### Searching over the biaxial strain in the (0001) plane for a target volume per atom in Be (hcp)

The task is to find the biaxial strain in the (0001) plane at which Be (hcp) has a volume per atom of 7.871 Å³, within 0.020 Å³. The calculations are carried out with optB86b-vdW in VASP. Calculations are possible at -1.6, -0.8, 0, +0.8 and +1.6 %, but not at any setting in between.

A first run at 0 % yields 8.000 Å³. At this stage the value is too high. We know that stretching a crystal usually gives it more volume, so we move to -1.6 % and obtain 7.754 Å³. From a straight line through the two most recent points, the target lies near -0.84 %. At -0.8 %, the nearest available setting, the result is 7.876 Å³. The target of 7.871 Å³ is met within the tolerance, and the search ends here.

The table below lists every run described above, in the order in which they were carried out.

| strain (%) | volume per atom (Å³) |
|---|---|
| 0 | 8.000 |
| -1.6 | 7.754 |
| -0.8 | 7.876 |